## Setting the pressure to get the target mean nearest-neighbour distance for AlIr (CsCl type)

To see where the mean nearest-neighbour distance of AlIr (CsCl type) comes to 2.553 Å within 0.001 Å, I varied the pressure and calculated each case with LDA in Quantum ESPRESSO 7.5. Of all the settings, only 0, 2, 4, 6 and 8 GPa are open to me for runs.

I began with 0 GPa, which gave 2.571 Å.

The last result was too high, and since pressure usually brings the atoms closer together, 2 GPa was the sensible next setting. That run gave 2.565 Å.

From a linear estimate based on the last two results, the target should lie near 6.0 GPa. I ran the closest available setting, 6 GPa, and got 2.552 Å.

Close enough to the target, so I stopped here.